# Screening crystals of three elements for a target longitudinal speed of sound

The question was which of these 11 crystals of three elements has a longitudinal speed of sound of 3.7 km/s, give or take 0.2 km/s. I ran the candidates one by one with PBE+D3(BJ) in VASP. The table lists the mean nearest-neighbour distance of every candidate. These values come from earlier calculations.

```
candidate                  mean nearest-neighbour distance (Å)
LiMgF3 (cubic perovskite)                               2.0980
BeSnS2 (Cm)                                             2.1979
PtTeSe (P3m1)                                           2.6103
Al4Sb3As (P-43m)                                        2.5618
Al3SbAs2 (I-4m2)                                        2.5033
KMgF3 (cubic perovskite)                                2.1702
CuSnO2 (I4mm)                                           2.0576
Mg2AsI (R3m)                                            2.6020
Mg2PBr (R3m)                                            2.4823
Sb4Te3Se3 (P2/m)                                        2.9004
ZnSiN2 (P3m1)                                           1.7807
```

The choice follows a trend seen for crystals of three elements: where the mean nearest-neighbour distance is larger, the longitudinal speed of sound is mostly lower.

1. The first run was for Al4Sb3As. It gave a longitudinal speed of sound of 4.9 km/s.
2. That is too high, so I picked a crystal with a larger mean nearest-neighbour distance: Sb4Te3Se3, at 2.9004 Å. It gave 3.4 km/s.
3. That falls short. A crystal with a smaller mean nearest-neighbour distance should help, so I ran PtTeSe, whose mean nearest-neighbour distance is 2.6103 Å. It gave 3.6 km/s.

That matches 3.7 km/s within the tolerance. This is the one. It took three runs.